The aim here is to find the pressure at which the band gap of RbF (rock salt) reaches 5.909 eV, to within 0.010 eV. This was done with calculations using PBEsol in VASP 6.6.1. It should be said that runs could only be carried out at 0, 1, 2 and 3 GPa, and no intermediate settings were considered.

I started at 2 GPa, which gives 5.822 eV.

The result is too low, and a second point is needed to know which way to go. At 3 GPa the value is 5.908 eV. Since this is within the tolerance, the search stopped at this point, having taken two runs.